## Tuning the mean nearest-neighbour distance of Cd5Se2S3 (Cm) by share of Cd replaced by Zn

For Cd5Se2S3 (Cm), the share of Cd replaced by Zn is sought that gives a mean nearest-neighbour distance of 2.38 Å to within 0.01 Å. Each setting is evaluated with PET-OMat-S in UPET. Because the runs were restricted to 0, 40, 60, 80 and 100 %, intermediate settings are not considered here.

The first run, at 80 %, gives 2.40 Å. Because the value exceeds the target and one run gives no direction, the next calculation is made at 60 %, with the result 2.42 Å. A straight line through the last two runs reaches the target at about 100 %. The nearest available setting is 100 %, which gives 2.38 Å. With this value inside the tolerance, no further runs are needed.